Which of the sodium-doped crystals has the wanted change in volume per atom

We look for a crystal among 15 sodium-doped crystals with a change in volume per atom of −0.668 %. A deviation of up to 0.100 % is accepted. Each candidate is calculated separately with VASP 6.6.1 at the PBE level.

For each candidate, the distance to the site's neighbours is known from earlier calculations. The table lists these values.

| candidate | crystal structure | defect | mean distance to neighbours (Å) |
|---|---|---|---|
| Mg2ZnCdO4 | P4/mmm | Na-doped, cell of 32 atoms | 2.383 |
| Rb2Mg2BiSb | P4mm | Na-doped, cell of 24 atoms | 3.113 |
| ZrFePdSi2 | I-4m2 | Na-doped, cell of 25 atoms | 3.080 |
| Li5PCl2 | P2/m | Na-doped, cell of 32 atoms | 2.738 |
| Mg2Al3GaO8 | C2/m | Na-doped, cell of 28 atoms | 2.180 |
| MgAlGaO4 | Imma | Na-doped, cell of 28 atoms | 2.131 |
| Li16Nb2N8O | R-3 | Na-doped, cell of 27 atoms | 2.463 |
| Sr2LaFeO6 | R-3 | Na-doped, cell of 30 atoms | 2.552 |
| SrMgF4 | Cmc2_1 | Na-doped, cell of 24 atoms | 2.248 |
| LiAlO2 | P4_12_12 | Na-doped, cell of 32 atoms | 2.218 |
| LaHg | CsCl type | Na-doped, cell of 32 atoms | 3.384 |
| SrTiO3 | cubic perovskite | Na-doped, cell of 40 atoms | 2.813 |
| KAuC2N2 | R-3 | Na-doped, cell of 36 atoms | 2.634 |
| AgCl | rock salt | Na-doped, cell of 32 atoms | 2.831 |
| LiNbO3 | R3c | Na-doped, cell of 40 atoms | 2.331 |

For sodium-doped crystals, earlier results link distance to the site's neighbours and change in volume per atom. As the distance to the site's neighbours rises, the change in volume per atom usually falls. The choice follows that link.

1. The first candidate is Na-doped KAuC2N2. Its change in volume per atom comes out as −4.191 %.
2. This is too low. So we pick a crystal with a smaller distance to the site's neighbours: Na-doped MgAlGaO4, at 2.131 Å. It gives 2.366 %.
3. The last two results suggest, by a straight line, a distance to the site's neighbours of about 2.364 Å. Among those left, Na-doped Mg2ZnCdO4 is nearest with 2.383 Å. It yields 0.146 %.
4. Drawing a straight line through the last two results gives a distance to the site's neighbours of about 2.475 Å. We pick Na-doped Li16Nb2N8O, whose distance to the site's neighbours of 2.463 Å is closest. It gives 4.099 %.
5. The result for Na-doped Li16Nb2N8O does not follow the trend. The distance to the site's neighbours is not the only thing that counts. Since the value is too high, we look for a larger distance to the site's neighbours. Na-doped Sr2LaFeO6 has 2.552 Å. It gives −0.685 %.

This crystal meets the target of −0.668 % within the tolerance. We stop here, after five runs.